# Selection of a crystal by bulk modulus among crystals that contain oxygen

Among 13 crystals that contain oxygen, one with a bulk modulus of 84.0 GPa (tolerance 4.0 GPa) is sought. Each candidate is calculated in turn at the MACE-MPA-0 level in MACE.

Values of formation energy for each candidate, from earlier calculations, are listed below.

| candidate | structure | formation energy (eV/atom) |
|---|---|---|
| Sr2TiGeO6 | Fm-3m | -2.86 |
| Ba2TiRuO6 | Fm-3m | -2.57 |
| ScInBi2O6 | R3 | -2.03 |
| AlIn3O6 | R3 | -2.04 |
| HfSiGeSnO8 | Imm2 | -2.42 |
| Zr2GeSnO8 | Cmm2 | -2.57 |
| Ca3Ru2O7 | I4/mmm | -2.05 |
| Mg2TaSb3O12 | Cmm2 | -2.20 |
| Ba2HfRuO6 | Fm-3m | -2.72 |
| Eu2TiSnO6 | P4/mmm | -2.78 |
| Zr4Te3SO4 | R3 | -2.16 |
| Li2SnO3 | Cmc2_1 | -1.90 |
| GeSnS2O2 | Cmmm | -0.79 |

Earlier results for crystals that contain oxygen show that those with a higher formation energy mostly have a lower bulk modulus. This guides the choice of candidates.

1. Ca3Ru2O7 is calculated first and gives 152.1 GPa.
2. The result exceeds the target. The next candidate has a higher formation energy: GeSnS2O2 (-0.79 eV/atom), which gives 79.4 GPa.
3. Since the value is below the target, Li2SnO3 is chosen next for its lower formation energy of -1.90 eV/atom. It yields 54.4 GPa.
4. The result for Li2SnO3 moved away from the target, contrary to the rule of thumb, so the formation energy is not the only factor. The search continues. Since the value is below the target, AlIn3O6 is chosen next for its lower formation energy of -2.04 eV/atom. It yields 165.1 GPa.
5. The linear estimate is a formation energy of about -1.94 eV/atom. Among the candidates not yet calculated, ScInBi2O6 is closest with -2.03 eV/atom. It gives 83.9 GPa.

This is the required crystal. The search is complete after five runs.